# Searching crystals that contain indium for a given maximum zone-centre phonon frequency without LO shift

Which of these 13 crystals that contain indium has a maximum zone-centre phonon frequency without LO shift of 644.77 cm⁻¹, within 20.00 cm⁻¹? We find out by calculating one candidate after another with PET-OMat-S in UPET 0.3.1.

From earlier calculations, the bulk modulus of each candidate is already known:

| candidate | bulk modulus (GPa) |
|---|---|
| Ga3In2N5 (R3m) | 140.16 |
| Ba2NbInO6 (P4/mmm) | 129.85 |
| In2Pt (antifluorite) | 86.54 |
| Sc7InN8 (R-3m) | 192.40 |
| InAlSb2 (R3m) | 43.40 |
| Ga2InN3 (P3m1) | 144.03 |
| GaIn3Sb4 (R3m) | 38.36 |
| Ga2In3As2P3 (R3m) | 58.31 |
| InP (wurtzite) | 57.52 |
| Al4InN5 (R-3m) | 218.18 |
| In4BSb5 (R3m) | 42.00 |
| AlGa2In2Sb5 (R3m) | 41.54 |
| Li2InNi (F-43m) | 56.82 |

Among crystals that contain indium, a higher bulk modulus has mostly gone with a higher maximum zone-centre phonon frequency without LO shift in earlier results, so the search uses that.

First candidate: In2Pt. Its maximum zone-centre phonon frequency without LO shift comes out at 127.17 cm⁻¹.

Since that is too low, we pick a crystal with a higher bulk modulus, namely Al4InN5 at 218.18 GPa. It gives 779.87 cm⁻¹.

A straight line through the last two results puts the target at a bulk modulus of about 190.93 GPa. Of the candidates left, Sc7InN8 comes nearest, at 192.40 GPa, and gives 632.17 cm⁻¹.

So this is the crystal we were looking for.